**Matching a required volume per atom within a set of crystals of space group Cmmm**

This record covers a search among 10 crystals of space group Cmmm for a volume per atom of 11.7 Å³ within 0.2 Å³. The volume per atom of each candidate was calculated individually, using PET-MAD-S 1.6 in UPET. For all candidates, the mean atomic mass was available beforehand, as listed below.

<table>
<tr><th>candidate</th><th>mean atomic mass (u)</th></tr>
<tr><td>HfTi2Pb3O9</td><td>69.32</td></tr>
<tr><td>ZrGeO4</td><td>37.98</td></tr>
<tr><td>HfTiSi2</td><td>70.63</td></tr>
<tr><td>TiMo3</td><td>83.93</td></tr>
<tr><td>HfTiC2</td><td>62.59</td></tr>
<tr><td>Hf2GeSnO8</td><td>56.36</td></tr>
<tr><td>LiTa2AgS6</td><td>66.91</td></tr>
<tr><td>HfTiGe2</td><td>92.90</td></tr>
<tr><td>YSc4GaN6</td><td>35.21</td></tr>
<tr><td>Al6NiCu2Ru3</td><td>54.24</td></tr>
</table>

Earlier results for crystals of space group Cmmm showed that those with a higher mean atomic mass mostly had a larger volume per atom. This trend was used to choose the next candidate. Run one was done for TiMo3 and gave 15.8 Å³. Since the value exceeded the target, Hf2GeSnO8 was chosen for its lower mean atomic mass of 56.36 u. The result was 11.6 Å³. This crystal matched the requirement, and the search ended after two runs.